The pressure at which Sc3Si2N3O4 (I-4m2) reaches a target volume per atom

The question here is which pressure gives Sc3Si2N3O4 (I-4m2) a volume per atom of 9.553 Å³, to within 0.020 Å³. Calculations with MACE-MPA-0, run in MACE 0.3.16, are used to answer it. Within this protocol, a run can be made at each of 0, 2.5, 5, 7.5 and 10 GPa, and at no setting outside this list.

A first calculation at 7.5 GPa returns 9.465 Å³. Because pressure lowers the volume per atom, a result that is too low tells us which side to search next. The protocol takes 5 GPa and obtains 9.565 Å³.

The result lies close enough to the target of 9.553 Å³, and the search stops after two runs. An exact value of 9.553 Å³ would, by interpolation, lie at about 5.30 GPa.